Screening of films with (11-20) faces for a target surface energy

Which of 14 films with (11-20) faces has a surface energy of 0.56 J/m², within 0.02 J/m², is determined by calculating the surface energy for one candidate at a time with PBE in the unnamed plane-wave code. Values of mean nearest-neighbour distance from earlier calculations are available for all candidates. They are given below.

```json
[
  {"candidate": "CdHgSeS(11-20)", "crystal structure": "P3m1", "film": "4.3 Å", "mean nearest-neighbour distance (Å)": 2.51},
  {"candidate": "GePb4C3(11-20)", "crystal structure": "P3m1", "film": "7.9 Å", "mean nearest-neighbour distance (Å)": 2.33},
  {"candidate": "AlBAs2(11-20)", "crystal structure": "R3m", "film": "9.3 Å", "mean nearest-neighbour distance (Å)": 2.16},
  {"candidate": "AuGe2SbTe5(11-20)", "crystal structure": "P3m1", "film": "8.6 Å", "mean nearest-neighbour distance (Å)": 2.73},
  {"candidate": "KCaCO3F(11-20)", "crystal structure": "P-6m2", "film": "12.9 Å", "mean nearest-neighbour distance (Å)": 1.78},
  {"candidate": "AlInSbAs(11-20)", "crystal structure": "P3m1", "film": "13.0 Å", "mean nearest-neighbour distance (Å)": 2.57},
  {"candidate": "GaInAs2(11-20)", "crystal structure": "R3m", "film": "6.3 Å", "mean nearest-neighbour distance (Å)": 2.53},
  {"candidate": "Ga4InSb5(11-20)", "crystal structure": "R3m", "film": "4.5 Å", "mean nearest-neighbour distance (Å)": 2.67},
  {"candidate": "InCu2Sb(11-20)", "crystal structure": "P-6m2", "film": "6.3 Å", "mean nearest-neighbour distance (Å)": 2.59},
  {"candidate": "TaNbCN(11-20)", "crystal structure": "R3m", "film": "4.7 Å", "mean nearest-neighbour distance (Å)": 2.14},
  {"candidate": "Li4CdP2(11-20)", "crystal structure": "R-3m", "film": "10.9 Å", "mean nearest-neighbour distance (Å)": 2.45},
  {"candidate": "Ga3SbAs2(11-20)", "crystal structure": "P3m1", "film": "6.3 Å", "mean nearest-neighbour distance (Å)": 2.51},
  {"candidate": "Sb(11-20)", "crystal structure": "R-3m", "film": "8.7 Å", "mean nearest-neighbour distance (Å)": 2.89},
  {"candidate": "AlGaIn2P4(11-20)", "crystal structure": "P3m1", "film": "10.1 Å", "mean nearest-neighbour distance (Å)": 2.43}
]
```

Earlier results for films with (11-20) faces show that those with a larger mean nearest-neighbour distance mostly have a lower surface energy. For films with (11-20) faces, this is used to guide the choice.

A value of 0.32 J/m² is calculated for the first candidate, Ga4InSb5(11-20). As the last value lies below the target, AlInSbAs(11-20), with a smaller mean nearest-neighbour distance of 2.57 Å, follows. It yields 0.43 J/m². The last two results, joined by a straight line, point to a mean nearest-neighbour distance of about 2.45 Å. The candidate Li4CdP2(11-20), with 2.45 Å, lies closest and gives 0.50 J/m². By linear estimate, the target corresponds to a mean nearest-neighbour distance of about 2.35 Å. The next candidate is therefore GePb4C3(11-20), whose mean nearest-neighbour distance is 2.33 Å. It gives 0.55 J/m². This result is close enough to 0.56 J/m², and the crystal is taken as the one sought. In total, four runs were made.